**W3MoSe8 (Pmm2): adjusting biaxial strain in the (010) plane to reach a required mean nearest-neighbour distance**

We seek the biaxial strain in the (010) plane for which the calculated mean nearest-neighbour distance of W3MoSe8 (Pmm2) equals 2.520 Å within 0.001 Å. All runs use GFN1-xTB in tblite. For this question, the available settings are -2, -1, 0, +1 and +2 % only.

A first calculation at +1 % gives 2.533 Å. The current value is too high, and stretching a crystal usually moves its atoms apart. Accordingly, −1 % is chosen next. It gives 2.520 Å. The answer is therefore −1 %, which gives 2.520 Å. The search required two runs.